## Finding the biaxial strain in the (0001) plane that gives GaInO3 (R-3) the effective hole mass I want

The question is at which biaxial strain in the (0001) plane the effective hole mass of GaInO3 (R-3) reaches 2.27 mₑ, within 0.04 mₑ, and PBEsol calculations in VASP 6.6.1 are used to find it. We can run the calculation at -2.4, -1.2, 0 and +2.4 % and at no other setting.

The first run, at 0 %, gives 1.71 mₑ. That is too low, and since a single run does not show which way to go, a second run was made at -1.2 %, giving 1.51 mₑ.

From a straight line through the last two runs, the target should be met at around +3.4 %. The closest setting is +2.4 %, and it gives 2.25 mₑ. That is within the tolerance of the target, so the search stops here.